Finding the share of In replaced by Al at which ScInN2 (C2/m) reaches a given formation energy

To find the share of In replaced by Al that gives ScInN2 (C2/m) a formation energy of −1.350 eV/atom within 0.030 eV/atom, I ran PBEsol calculations in GPAW 26.7.0. Settings other than 0, 33.3, 66.7 and 100 % cannot be run.

Starting at 0 % gives −0.904 eV/atom.

With the first run at the limit of the range giving a value that was too high, every remaining setting lies on one side of it. Next in line was 66.7 %, which gave −1.331 eV/atom. This meets the target of −1.350 eV/atom within the tolerance, and the search stops after two runs.